I search for the biaxial strain in the (0001) plane at which the minimum direct gap of CdS (wurtzite) comes to 1.284 eV, accepting a deviation of 0.006 eV. Each run is an r2SCAN calculation in Quantum ESPRESSO. I did not relax the structures again, as this had been done beforehand with PBE. The settings available to me are 0, +1, +2 and +3 %, and nothing in between.

I start at 0 %, which gives 1.408 eV. Starting from the extreme setting gave a value that is too high, so I move inward to +1 %. The result is 1.387 eV. That moved toward the target but fell short. I continue to +2 % and get 1.333 eV. I draw a straight line through the last two results. It meets the target near +2.9 %, so I run at +3 %, the closest setting, and get 1.285 eV. This is within the tolerance, so the search ends here after four runs.